At which biaxial strain in the (0001) plane does the band gap of SrPtTeO6 (P312) reach 2.58 eV, within 0.02 eV? LDA calculations in GPAW 26.7.0 answer this. Runs are possible at -4.5, -3, -1.5 and 0 %, and at no other setting.

We begin with 0 %. The result is 2.40 eV.

Since the first run sits at the end of the range and falls short, the next step goes the only way left. We try -1.5 % and obtain 2.57 eV. We accept this result, since it falls within the tolerance around the target 2.58 eV. The search ends after two runs.